Calculations with PBEsol+D4 (VASP) were run on one candidate after the other to find which of 8 crystals that contain aluminium has a density of 3.043 g/cm³, with a tolerance of 0.080 g/cm³. The table that follows gives the mean atomic mass of each candidate, known in advance.

```
candidate    structure  mean atomic mass (u)
EuAl2Si2         P-3m1                    52
AlSn           WC type                    73
MgAl2C2          P-3m1                    20
ScAl3       Cu3Au type                    31
AlN        zinc blende                    20
AlN           wurtzite                    20
AlRh         CsCl type                    65
Al2O3            P-3m1                    20
```

Earlier results for crystals that contain aluminium show that those with a higher mean atomic mass mostly have a higher density. This trend guided the choice of candidates.

1. The first candidate is AlRh, with a calculated density of 8.373 g/cm³.
2. The value lies above the target. The search therefore moves to MgAl2C2, whose mean atomic mass of 20 u is lower, and obtains 3.028 g/cm³.

This matches 3.043 g/cm³ within the tolerance, and the search ends with this crystal.